Looking through crystals of space group Pn-3m for the right maximum zone-centre phonon frequency without LO shift

Goal: find a crystal among 9 crystals of space group Pn-3m with a maximum zone-centre phonon frequency without LO shift of 302.8 cm⁻¹ ± 20.0 cm⁻¹. Each candidate gets its own PET-OMat-S run in UPET 0.3.1.

Earlier calculations give the volume per atom of every candidate, listed below.

```
candidate  volume per atom (Å³)
Ag2O                      18.57
Hg3As2                    28.36
Na2O                      21.54
Hg2O                      24.63
Cd3Sb2                    32.28
Cu3Sb2                    21.14
Cu2O                      13.09
In2O                      22.79
Li2O                      12.16
```

Among crystals of space group Pn-3m, a larger volume per atom has mostly gone with a lower maximum zone-centre phonon frequency without LO shift in earlier results, so the search uses that as a guide. I started with Ag2O, which gives a maximum zone-centre phonon frequency without LO shift of 514.6 cm⁻¹. That's too high, so next is a crystal with a larger volume per atom: Hg2O, at 24.63 Å³. It gives 314.8 cm⁻¹. That matches the target of 302.8 cm⁻¹, and the search is done after two runs.